**Search of crystals that contain oxygen for a set value of effective electron mass**

This section records a search among 11 crystals that contain oxygen for one with an effective electron mass of 0.29 mₑ, with a tolerance of 0.03 mₑ. Candidates are calculated one after another with LDA using GPAW. The structures used had previously been relaxed with PBEsol.

The following table lists the band gap of the candidates, drawn from calculations carried out earlier.

```
candidate,structure,band gap (eV)
SnSiO4,C222_1,2.9
SiGePb2O8,P3,1.3
BeSeO4,I-4,4.0
KLaZr2O6,P4/mmm,3.0
SiGeSn2O8,Cmmm,1.2
TiGe2O6,C2,4.1
Ca3Ta4SnO14,R-3m,1.3
WMoPb2O8,I-4,2.6
CdSnO3,R32,0.4
LiInO2,I4_1/amd,1.9
Sr2ZrSnO6,I4/m,4.0
```

Among crystals that contain oxygen, a larger band gap has mostly gone with a larger effective electron mass in earlier results, and the choice of candidates is guided by this.

1. Beginning with TiGe2O6, the result is 1.22 mₑ.
2. This is too high, so the next candidate has a smaller band gap: CdSnO3, with 0.4 eV. It gives 0.15 mₑ.
3. On a straight line through the two latest results, the target corresponds to a band gap of about 0.9 eV. Among the remaining candidates SiGeSn2O8 is nearest, with 1.2 eV. Its value is 0.22 mₑ.
4. Joining the last two results by a straight line gives a band gap of about 2.0 eV for the target. LiInO2, with 1.9 eV, is the closest of those remaining and gives 0.29 mₑ.

This crystal matches the target within the tolerance and is the one sought.